Finding a crystal with the wanted effective electron mass among crystals that contain tin

Out of 14 crystals that contain tin, I wanted one whose effective electron mass came to 1.45 mₑ within 0.02 mₑ. I ran PBEsol calculations in Quantum ESPRESSO, one candidate after another. Values of minimum direct gap for all candidates were available from earlier calculations, as follows:

| candidate | structure | minimum direct gap (eV) |
|---|---|---|
| KSn2BiO6 | P4/mmm | 2.5 |
| LiInSn2O6 | Pmm2 | 1.0 |
| GeSnSeS3 | P1 | 1.7 |
| SnPbBi2O6 | R-3 | 1.6 |
| RbKSn2O3 | R-3m | 1.0 |
| Si2GeSn3N8 | C2 | 1.2 |
| CsLiSnN2 | P-4m2 | 0.8 |
| SnSb2O6 | P-31m | 1.5 |
| SnSiO4 | I4_1md | 2.4 |
| TiSnS4 | I-4 | 1.2 |
| Al2GeSnO6 | R3 | 1.9 |
| Ba3Ti2SnO9 | Pmm2 | 2.7 |
| Ge2SnN4 | Pm | 1.1 |
| Ca2TiSnO6 | P4mm | 2.7 |

In earlier results for crystals that contain tin, the effective electron mass was mostly larger when the minimum direct gap was larger, which I used to pick the next candidate. First I calculated Al2GeSnO6. Its effective electron mass was 0.70 mₑ. That was too low, so I took a crystal with a larger minimum direct gap next: Ba3Ti2SnO9, with a minimum direct gap of 2.7 eV. It gave 1.46 mₑ. The result was within the tolerance, so the search among the crystals ended here after two runs.